My target is a lattice parameter a of 3.7090 Å for CrReO6 (P4/mmm), with a tolerance of 0.0030 Å. I vary the pressure and calculate each setting with PBE in VASP. I can only run calculations at the following settings: 0, 2.5, 5 and 10 GPa.

At 5 GPa I get 3.6956 Å. The value so far was too low. Since pressure usually shortens the lattice parameters, I moved to 0 GPa, on the side this points to, and obtained 3.7224 Å. On a linear estimate through the last two runs, the target lies at about 2.5 GPa. I used 2.5 GPa, the nearest available, and obtained 3.7087 Å. Since this is within the tolerance, no further runs were needed.